Which of 12 films with (100) faces has a work function of 4.120 eV, within 0.060 eV? The work function is calculated with PBE in CP2K, one candidate at a time. Each candidate's mean nearest-neighbour distance is known from earlier calculations and appears in the following table.

```
candidate         crystal structure                     film  mean nearest-neighbour distance (Å)
NbWO4(100)                        –   11 Å, O at the surface                                 1.96
SnBi(100)                         –   9 Å, Sn at the surface                                 3.13
HfV3(100)                      Cmmm                    9.2 Å                                 2.47
AlNi4Si3(100)                     –  10 Å, Al at the surface                                 2.29
Al4RuOs(100)                   C2/m                   16.7 Å                                 2.60
NiRuGe2(100)                 Pmn2_1                    9.4 Å                                 2.41
NiSi(100)                      Pnma                   12.8 Å                                 2.29
LaIr2As2(100)                P4/nmm                    4.3 Å                                 2.55
Ta3W3Se2O10(100)                  –  10 Å, Se at the surface                                 2.07
TaV(100)                       Cmmm                    9.6 Å                                 2.63
TiTaSiGe(100)                Pmn2_1                    7.0 Å                                 2.53
CoSbS(100)                   Pmn2_1                    5.5 Å                                 2.24
```

For films with (100) faces, earlier results show that the work function is mostly smaller when the mean nearest-neighbour distance is larger, so the next candidate is chosen with that in mind.

TiTaSiGe(100) comes first. Its work function is 4.251 eV. That lies above the target. Choosing a larger mean nearest-neighbour distance leads to Al4RuOs(100), at 2.60 Å, which gives 3.176 eV. That lies below the target. Choosing a smaller mean nearest-neighbour distance leads to LaIr2As2(100), at 2.55 Å, which gives 3.614 eV. After three runs, the search ends without a match. The results and the search rule point to a mean nearest-neighbour distance between 2.53 Å and 2.55 Å, and none of the remaining untried candidates lies in that range. The closest was TiTaSiGe(100), with 4.251 eV.